The question was at which pressure the lattice parameter a of Si5Ge2C5 (Cm) reaches 14.5754 Å, to within 0.0090 Å. I've tried to answer it with PBE calculations in the unnamed code. The calculations can only be run at 0, 1.5, 3 and 4.5 GPa.

The first run, at 4.5 GPa, gave 14.5591 Å. Because pressure usually shortens the lattice parameters, a value that is too low tells you which side of the range to search. I therefore went to 1.5 GPa and got 14.6490 Å. The results at 1.5 GPa and 4.5 GPa bracket the target, so I went to 3 GPa, between them, and obtained 14.6023 Å. So the search ends without a match. The target, 14.5754 Å, falls between the results for the neighbouring settings 3 GPa and 4.5 GPa, and neither is within the tolerance. The closest result is 14.5591 Å, for 4.5 GPa. On a straight line between the two, the target would be met at about 3.9 GPa.